We look for the strain along [001] under uniaxial stress that brings the maximum zone-centre phonon frequency without LO shift of SnO2 (rutile) to 732.81 cm⁻¹, allowing a deviation of 0.60 cm⁻¹. The runs are PBEsol calculations carried out in the unnamed code. Here the available settings are -3, -1.5, 0, +1.5 and +3 %, and results exist for no others.

The search opens with a run at +3 %, which gives 727.61 cm⁻¹. We started at one end of the available settings, and the value there is too low. Only the settings on the opposite side can help, so the next run uses 0 % and yields 733.09 cm⁻¹. With this result inside the tolerance, the search is finished. By interpolation between the runs, the exact target of 732.81 cm⁻¹ corresponds to about +0.15 %.